Using PBE in CP2K, we calculate the work function of 10 sheets that contain tungsten one at a time until we find one that reaches 5.589 eV within 0.020 eV. Each candidate's mean nearest-neighbour distance is already available from earlier calculations, and the table below sets these values out.

```json
[
  {"candidate": "NbW3Se4S4", "mean nearest-neighbour distance (Å)": 2.4661},
  {"candidate": "TaW2MoSe8", "mean nearest-neighbour distance (Å)": 2.5599},
  {"candidate": "TiWSe4", "mean nearest-neighbour distance (Å)": 2.5570},
  {"candidate": "TaWSe2S2", "mean nearest-neighbour distance (Å)": 2.4761},
  {"candidate": "WSnSe4", "mean nearest-neighbour distance (Å)": 2.5885},
  {"candidate": "VWSe2S2", "mean nearest-neighbour distance (Å)": 2.4185},
  {"candidate": "TaWSe4", "mean nearest-neighbour distance (Å)": 2.5685},
  {"candidate": "TaNbW2S8", "mean nearest-neighbour distance (Å)": 2.4292},
  {"candidate": "WMoS4", "mean nearest-neighbour distance (Å)": 2.4116},
  {"candidate": "NbWSe2S2", "mean nearest-neighbour distance (Å)": 2.4724}
]
```

Since earlier results for sheets that contain tungsten mostly pair a larger mean nearest-neighbour distance with a smaller work function, we can use the mean nearest-neighbour distance to steer the search among these candidates. Our first choice is WSnSe4, for which we obtain 5.347 eV. To raise the result, a candidate with a smaller mean nearest-neighbour distance is selected: NbWSe2S2 (2.4724 Å), giving 5.600 eV. That falls within the tolerance, so the search ends here with this crystal after two runs.